Which of 12 crystals of three elements has a minimum direct gap of 1.9 eV, to within 0.2 eV? To answer this, candidates are calculated one after another with r2SCAN+rVV10, using VASP.

The volume per atom of each candidate is known from earlier calculations and is listed below.

```
candidate	structure	volume per atom (Å³)
WMoO6	Pmn2_1	12.26
Pb3Te2Se	P-3m1	32.45
HfSiO4	P-6m2	22.75
CaClF	P4/nmm	16.85
KMnSb	P4/nmm	29.04
ScAlN2	R3m	12.40
AlGa2As3	P3m1	22.62
Rb2SnBr6	Fm-3m	32.99
AlPSe4	I-4	25.85
CsGeCl3	R3m	30.63
MgSn5O6	P4mm	17.30
Si2SnO6	C2	13.57
```

Within crystals of three elements, earlier results suggest that the minimum direct gap is mostly smaller where the volume per atom is larger. The candidates are chosen with this in mind.

1. The first candidate is KMnSb, whose minimum direct gap comes out as 1.2 eV.
2. The result lies below the target. Accordingly, AlPSe4 was selected, whose volume per atom of 25.85 Å³ is smaller. Its calculation yielded 2.0 eV.

As this agrees with the target of 1.9 eV, the crystal in question is the one sought, found after two runs.